## Finding the right strain along [11-20] under uniaxial stress for a chosen mean nearest-neighbour distance in Pb7Se3S4 (R-3m)

Calculations with SevenNet-0, run in SevenNet 0.13.0, are used here to find the strain along [11-20] under uniaxial stress that brings the mean nearest-neighbour distance of Pb7Se3S4 (R-3m) to 3.0386 Å within 0.0008 Å. The search is confined to -3, -2, -1 and 0 %, as these are the only settings at which runs can be made.

To begin with, a calculation at −3 % yields 3.0219 Å. The result so far is too low, and physics points the way: stretching a crystal usually moves its atoms apart. Moving accordingly to −2 % gives 3.0274 Å.

Drawing a straight line through the last two results points to roughly 0.0 %. The closest setting on offer, 0 %, yields 3.0385 Å. Close enough: the search is complete.

The table that follows gathers every run in this search, from first to last.

```
strain (%)  mean nearest-neighbour distance (Å)
−3                                       3.0219
−2                                       3.0274
0                                        3.0385
```